Which of 11 crystals of two elements has a density of 3.954 g/cm³? A deviation of up to 0.200 g/cm³ is accepted. The density is computed with PBE in CP2K, for one crystal after another. Each candidate's mean atomic mass is available before the search starts. The values are as follows.

| candidate | structure | mean atomic mass (u) |
|---|---|---|
| AlAs | NiAs type | 51 |
| Ge3Sn | C2/m | 84 |
| Ge3Pb | C2/m | 106 |
| Nb2W | P-3m1 | 123 |
| NbMn | R-3m | 74 |
| Nb2C | CdI2 type | 66 |
| NbAl5 | P6_322 | 38 |
| YN | NiAs type | 51 |
| TiAl | R-3m | 37 |
| Co3Mo | Cu3Au type | 68 |
| PtSb2 | P-3m1 | 146 |

Earlier results for crystals of two elements show that those with a higher mean atomic mass mostly have a higher density. This guides the choice of candidates. The search begins with Nb2W, which gives a density of 11.771 g/cm³. The target is lower than this result. The next choice is TiAl, whose mean atomic mass is lower, at 37 u. It gives 3.693 g/cm³. A straight line through the last two results puts the target at a mean atomic mass of about 40 u. Among the remaining candidates, NbAl5 comes nearest, at 38 u. It gives 3.849 g/cm³. The target of 3.954 g/cm³ is met by this crystal. The search stops after three runs.